At which strain along the line at right angles to a shortest lattice vector under uniaxial stress does the minimum direct gap of WMoSe4 (single layer) reach 1.50 eV, within 0.01 eV? SCAN calculations in VASP answer this. The calculations use structures relaxed previously with PBE. The available settings are 0, +0.75, +1.5 and +2.25 %, and no others.

The first run, at 0 %, gives 1.56 eV. The first run used an end setting of the range and its result was too high, so only settings on one side remain. The next is +1.5 %, which gives 1.50 eV. After two runs, the search ends at +1.5 % with 1.50 eV, which meets the target of 1.50 eV.